## Finding the share of P replaced by Sb at which GaBP2 (P-4m2) reaches a target lattice parameter a

The question addressed here is the share of P replaced by Sb needed for the lattice parameter a of GaBP2 (P-4m2) to reach 3.49 Å within 0.03 Å. It is answered by PBE calculations run in VASP. Calculations are available only at 0, 25, 50, 75 and 100 %.

The initial run is made at 50 % and gives 3.76 Å. The value exceeds the target, but one run alone does not reveal the direction to go. A second run at 0 % gives 3.50 Å. With this result inside the tolerance, the search is complete.